A search among crystals of space group P-3m1 for a chosen effective hole mass

Calculations with GLLB-SC in GPAW 26.7.0 were made, one candidate at a time, to find which of 11 crystals of space group P-3m1 reached an effective hole mass of 5.571 mₑ, within 0.020 mₑ. The crystal structures had been relaxed with PBEsol before these calculations were made.

The table below lists the band gap of the candidates, as obtained in earlier calculations.

| candidate | band gap (eV) |
|---|---|
| RbAu3Se2 | 2.56 |
| CaMg2Bi2 | 1.44 |
| CaMg2Sb2 | 1.72 |
| GaIn2N3 | 1.09 |
| Ca3P2 | 2.19 |
| MgAl2C2 | 3.15 |
| SrPb2F6 | 7.67 |
| BaCa2Sb2 | 2.37 |
| CaCd2P2 | 1.92 |
| Pb2SeS | 2.17 |
| Mg3AsP | 2.37 |

In selecting candidates, I relied on the trend found earlier for crystals of space group P-3m1: those with a larger band gap mostly showed a larger effective hole mass. The search began with BaCa2Sb2, which gave 0.569 mₑ. Since the result was too low, the next candidate was chosen with a larger band gap. This was SrPb2F6 (7.67 eV), which gave 5.561 mₑ. It was thus the crystal the search had aimed at, and no further candidates were examined.